Tuning the density of Ni3Au3Sn2 (Pm) through the biaxial strain in the (001) plane

We searched for the biaxial strain in the (001) plane that gave Ni3Au3Sn2 (Pm) a density of 13.546 g/cm³, within 0.006 g/cm³. The calculations used PBEsol in VASP. The answer had to come from runs at -0.8, 0, +0.8 and +1.6 %. Those were the only settings allowed.

We started at +1.6 %. The result was 13.463 g/cm³. So far the result was too low. It is known that stretching a crystal usually lowers its density. That pointed to +0.8 % as the next setting. The run gave 13.496 g/cm³.

We had moved the right way, though not enough. A run at 0 % gave 13.533 g/cm³. Still short of the target, but in the right direction. We continued to -0.8 %, which gave 13.564 g/cm³. We stopped here. The neighbours -0.8 % and 0 % gave results on either side of the target of 13.546 g/cm³, but both fell outside the tolerance. The closer was 0 %, at 13.533 g/cm³. Interpolating linearly between them gave roughly -0.34 %.

The table below lists all runs in the order they were made.

```
strain (%)  density (g/cm³)
1.6                  13.463
0.8                  13.496
0                    13.533
-0.8                 13.564
```